One by one, 9 crystals that contain zinc can be calculated with PBE in VASP. The question is which of them has a maximum zone-centre phonon frequency without LO shift of 81.11 cm⁻¹, within 20.00 cm⁻¹.

Earlier calculations give the bulk modulus of each candidate, as listed below.

| candidate | bulk modulus (GPa) |
|---|---|
| BaZn4Si3 (P4/mmm) | 64.6 |
| ZnHg4Te5 (I-4m2) | 35.7 |
| ZnCdHg2S4 (Cm) | 54.9 |
| ZnCd2HgS4 (P3m1) | 55.1 |
| ZnSiN2 (P3m1) | 166.5 |
| Ca3ZnO4 (P-6m2) | 89.2 |
| YZnAlPd (F-43m) | 92.8 |
| CsZn2 (cubic Laves) | 13.3 |
| ZnHg2Se3 (C2) | 15.0 |

The search is guided by earlier results for crystals that contain zinc, in which a higher bulk modulus usually came with a higher maximum zone-centre phonon frequency without LO shift. We begin with ZnHg2Se3. Its maximum zone-centre phonon frequency without LO shift comes out as 224.27 cm⁻¹. The result is too high. Aiming lower, we pick a candidate with a lower bulk modulus, namely CsZn2 with 13.3 GPa, and obtain 83.21 cm⁻¹. The value lies within the tolerance, which makes this crystal the answer to the search.